Among 15 crystals that contain silicon, a crystal with an effective electron mass within 0.020 mₑ of 0.444 mₑ is sought. Each candidate is calculated in turn with LDA, using GPAW. The structures used here had been relaxed with PBEsol in a previous step. Earlier calculations give the band gap for every candidate, as shown in the following table.

```
candidate      structure  band gap (eV)
ZrSiGe4N8            R3m           1.86
SiGeSn2O8             Pm           1.45
KAlSiO4             P31c           4.39
SiCO4               P2_1           6.25
SiO2                 R32           5.49
Si2GeSnO8             C2           3.28
ZrSi5C6             P3m1           0.88
HfSiGeSnO8          Imm2           2.23
HfSiGe4N8            R3m           1.93
Si3SnO8               C2           3.42
Li4MgZnSiGeO8         Pm           3.75
Si2GeSnO8            P-1           2.43
Mg2SiSnN4             Pc           2.39
Si4SnC5             Imm2           0.88
MgAg2SiTe4           I-4           0.72
```

Among crystals that contain silicon, a larger band gap has mostly gone with a larger effective electron mass in earlier results, and the search uses this as a guide. The search begins with SiO2. Its effective electron mass is 0.573 mₑ. The value is too high, so we turn to KAlSiO4, whose band gap is smaller at 4.39 eV. Its result is 0.485 mₑ. A straight line through the last two results puts the target at a band gap of about 3.88 eV. Of the remaining candidates, Li4MgZnSiGeO8 comes nearest (3.75 eV) and gives 0.448 mₑ. This crystal satisfies the tolerance and is the one looked for, and the search concludes after three runs.